We looked for the thickness of a film with (10-10) faces at which YAuO2 (P6_3/mmc) has a mean nearest-neighbour distance of 2.0722 Å, to within 0.0010 Å, using r2SCAN in VASP 6.6.1. Calculations could be set up at 6.1, 9.2, 12.2 and 15.3 Å and at no other settings.

A first run was made at 12.2 Å and gave 2.0680 Å. The value fell short of the target. To find the direction, we added a run at 15.3 Å and obtained 2.0722 Å. The value was within the tolerance, so we stopped after two runs.